**Finding the strain along [001] under uniaxial stress that gives Nb2CN (P4/nmm) a chosen density**

At which strain along [001] under uniaxial stress does the density of Nb2CN (P4/nmm) reach 8.01 g/cm³, within 0.01 g/cm³? This section answers the question with PBE calculations in VASP 6.6.1. The runs can only be made at the following settings: -2.4, -1.6, -0.8 and 0 %.

We start at 0 %. This gives 7.97 g/cm³. To correct a value that is too low, we use the fact that stretching a crystal usually lowers its density. This leads to -1.6 %, and the run gives 8.06 g/cm³. A linear estimate from the last two runs puts the target near -0.71 %. The nearest setting we can use is -0.8 %. It gives 8.01 g/cm³. With this result close enough to 8.01 g/cm³, the search ends after three runs.